The task is to find which of 14 crystals that contain silicon has an effective electron mass of 0.487 mₑ, within 0.010 mₑ. The effective electron mass is calculated for one candidate at a time with optB88-vdW in CP2K 2026.2.

We start from the band gap of the candidates, taken from earlier calculations and collected in the table below.

| candidate | band gap (eV) |
|---|---|
| SnSiO4 (Cc) | 3.120 |
| Si2GeSnO8 (Imm2) | 2.192 |
| Si3Pb2C5 (P3m1) | 0.864 |
| SnSiO4 (I4_1/a) | 1.696 |
| Si3GeO8 (P2/m) | 3.463 |
| SiSeS (P3m1) | 0.712 |
| Si3Ge3N8 (P-6) | 3.035 |
| Si4SnC5 (Cm) | 1.202 |
| ZrSiGe3SnN8 (Pm) | 1.343 |
| Lu2Si2O7 (C2/m) | 4.778 |
| Mg3ZnSi4N8 (P1) | 3.633 |
| Si2GeO6 (C222) | 4.485 |
| Si2SnO6 (C222) | 3.279 |
| Si2PbN4 (P2_1/m) | 0.904 |

For crystals that contain silicon, earlier results suggest that the effective electron mass is mostly larger when the band gap is larger. The choice of candidates follows this trend.

1. Our first calculation, for ZrSiGe3SnN8, gives an effective electron mass of 0.291 mₑ.
2. The target lies above this result, so the search continues with Mg3ZnSi4N8, which has a larger band gap of 3.633 eV. It yields 0.352 mₑ.
3. The result is below the target. We move to a crystal with a larger band gap, Lu2Si2O7 at 4.778 eV, and obtain 0.481 mₑ.

That settles it after three runs: this crystal is the one we were looking for.